In this section I try to find which of 13 crystals that contain bismuth has an effective hole mass of 1.464 mₑ to within 0.050 mₑ, calculating the effective hole mass of one candidate after another with PBEsol in VASP. The following table summarises the minimum direct gap of each candidate as known from earlier calculations.

```json
[
  {"candidate": "LaBiO3 (P-3m1)", "minimum direct gap (eV)": 2.53},
  {"candidate": "Bi3SbTe3S3 (Cm)", "minimum direct gap (eV)": 0.62},
  {"candidate": "BiVO4 (I4_1/amd)", "minimum direct gap (eV)": 2.50},
  {"candidate": "LaScAlBiO6 (I-4)", "minimum direct gap (eV)": 2.39},
  {"candidate": "BaLaBiH8 (C2)", "minimum direct gap (eV)": 1.41},
  {"candidate": "Ba4NaBi3O (I4/mcm)", "minimum direct gap (eV)": 0.67},
  {"candidate": "LuIn2BiO6 (P-3m1)", "minimum direct gap (eV)": 1.90},
  {"candidate": "LuBi2ClO4 (P4/mmm)", "minimum direct gap (eV)": 1.45},
  {"candidate": "SrTiBi2O6 (R32)", "minimum direct gap (eV)": 0.63},
  {"candidate": "Ge2BiSbS5 (Cm)", "minimum direct gap (eV)": 0.28},
  {"candidate": "TaPb2BiO6 (C2/m)", "minimum direct gap (eV)": 2.10},
  {"candidate": "YV2BiO8 (I-4)", "minimum direct gap (eV)": 2.45},
  {"candidate": "Li3BiTe3 (R3c)", "minimum direct gap (eV)": 1.76}
]
```

Since earlier results for crystals that contain bismuth show that a larger minimum direct gap generally comes with a larger effective hole mass, this was used as a guide in the search.

Starting with SrTiBi2O6, the effective hole mass comes out as 0.549 mₑ. Because the last result is too low, TaPb2BiO6 was taken next, as its minimum direct gap of 2.10 eV is larger, and the calculation gives 0.472 mₑ. The value for TaPb2BiO6 moved away from the target instead of toward it, so the minimum direct gap is not the whole story, and further candidates were tried. Since the result is too low, I chose a crystal with a larger minimum direct gap next, namely LaBiO3 (2.53 eV), and it gives 1.850 mₑ. A linear estimate from the last two results places the target near a minimum direct gap of 2.41 eV. Among the candidates left, LaScAlBiO6 is closest at 2.39 eV, and its result is 1.199 mₑ. The last two results give a straight line that reaches the target at a minimum direct gap of roughly 2.45 eV, and YV2BiO8, whose minimum direct gap of 2.45 eV is nearest among those left, gives 1.470 mₑ. This meets the target of 1.464 mₑ within the tolerance, so the search ends with this crystal after five runs.